The question here concerns BeTe (zinc blende): what pressure brings its heat capacity at 300 K to 19.98 J/(K·mol of atoms), give or take 0.04 J/(K·mol of atoms)? Calculations with PBEsol, carried out in Quantum ESPRESSO 7.5, provide the answer. In answering it, we can draw only on calculations at 0, 2, 4 and 6 GPa, the settings at which runs are possible.

We begin at 0 GPa, where the calculation yields 20.60 J/(K·mol of atoms). With the first setting at the end of the range giving a value that is too high, there is only one direction left in which to look. The search therefore continues with 2 GPa, which yields 20.27 J/(K·mol of atoms).

A straight line through the last two runs reaches the target at about 3.8 GPa. The nearest available setting is 4 GPa, and there the result is 19.98 J/(K·mol of atoms). This meets the target of 19.98 J/(K·mol of atoms) within the tolerance, and so the search is finished.